# Adjusting biaxial strain in the (0001) plane to set the density of CaPd5 (P6/mmm)

This search determines the biaxial strain in the (0001) plane that brings the density of CaPd5 (P6/mmm) to 9.094 g/cm³, within 0.020 g/cm³. Calculations use PBEsol and are performed in the unnamed plane-wave code. Runs are available only at the following settings: -1.6, -0.8, 0, +0.8 and +1.6 %.

At 0 %, the calculated value is 9.053 g/cm³. Because stretching a crystal usually lowers its density, and the value obtained so far is too low, the search moves to −0.8 %. This run gives 9.145 g/cm³. −0.8 % and 0 % are neighbouring settings, and the target of 9.094 g/cm³ lies between their results. Neither result is within the tolerance. The closer one is obtained with 0 %: 9.053 g/cm³. Linear interpolation between the two results reaches the target at about −0.36 %.